### Setting the transverse strain of BaSrTi2O6 (Amm2) through the strain along [001] under uniaxial stress

I looked for the strain along [001] under uniaxial stress at which the transverse strain of BaSrTi2O6 (Amm2) reaches -0.16 %, within 0.03 %, by calculating it with PET-MAD-S 1.6 in UPET. Only -1.5, -0.75, +0.75 and +1.5 % can be used as settings.

At -0.75 %, the first calculation yields 0.15 %. At this point the result was too high. It is known that a crystal that is stretched in one direction usually shrinks across it, so the next run used +1.5 % and gave -0.32 %. Drawing a straight line through the two most recent results puts the target at roughly +0.73 %. The nearest setting I can use is +0.75 %. It gives -0.16 %. This is within the tolerance of the target, so I stopped the search here.